The aim is to find the share of Sn replaced by C at which Si2Sn (Cm) has a shear modulus of 36.32 GPa (tolerance 2.00 GPa). Calculations were run with PET-OMAD-S in UPET. The available settings are limited to 0, 25, 50, 75 and 100 %.

The first run, at 50 %, gives 53.12 GPa. The value is above the target. With only one point the direction is unclear, so 100 % is tried next, giving 86.92 GPa. The last two runs, joined by a straight line, point to about 25 %. Taking the nearest available setting, 25 %, gives 42.53 GPa. Still short of the target, though heading the right way. Continuing to 0 % gives 32.33 GPa. The settings 0 % and 25 % are adjacent, and their results bracket 36.32 GPa. Neither is close enough, so no setting is accepted. The nearest result is 32.33 GPa, from 0 %, and a straight line between the two points crosses the target at about 10 %.